For ZnSn3O4 (Pmm2), we searched for the biaxial strain in the (001) plane that brings the volume per atom to 17.58 Å³, allowing a deviation of 0.03 Å³, using PBE+D3(BJ) as implemented in Quantum ESPRESSO. Runs are available at 0, +1, +2 and +3 % and at no other settings.

Beginning at 0 %, we find 17.35 Å³. The value so far is too low. Since stretching a crystal usually gives it more volume, the next run moved to +2 %, which gave 17.82 Å³.

From a straight line through the last pair of results, the target should be reached near +1.0 %. The nearest setting available to us is +1 %, and it yields 17.60 Å³. This is close enough to 17.58 Å³ to satisfy the tolerance, and the search stops at this point.

The following table brings together each of these runs in the order they were made.

```
strain (%),volume per atom (Å³)
0,17.35
2,17.82
1,17.60
```